# Tuning the mean nearest-neighbour distance of Si5GeN8 (I-4) through the biaxial strain in the (001) plane

The aim of this part of the work was to locate the biaxial strain in the (001) plane for which the mean nearest-neighbour distance of Si5GeN8 (I-4) equals 1.7607 Å within a tolerance of 0.0020 Å. The calculations were carried out with SevenNet-l3i5 in SevenNet 0.13.0. Since runs are possible only at -3, -1.5, 0, +1.5 and +3 %, the answer is restricted to these values.

At 0 %, the initial run gives 1.7573 Å.

It is known that stretching a crystal usually moves its atoms apart. As the current result was too low, this pointed to +1.5 % as the next setting, and the run there gave 1.7665 Å.

The search closed without success. Of the two adjacent settings 0 % and +1.5 %, whose results enclose the target of 1.7607 Å, 0 % comes nearer with 1.7573 Å, but still lies outside the tolerance, as does the other. Interpolating linearly between them gives about +0.6 % for the target.